The question here is at which pressure the longitudinal speed of sound of MoC (WC type) reaches 8.458 km/s, within 0.020 km/s. I answered it with PET-OMAD-S calculations in UPET 0.3.1. I should say that runs are possible at 0, 2.5, 5 and 10 GPa and at nothing in between.

At 2.5 GPa, the first calculation gave 8.372 km/s. This is below the target, but a single run doesn't show which way to move. A second run at 10 GPa gave 8.617 km/s. Going by a straight line through the last two points, the target should be reached near 5.1 GPa. The nearest available setting, 5 GPa, gave 8.453 km/s. This result is close enough to 8.458 km/s, so no further runs are needed. The search took three runs in total.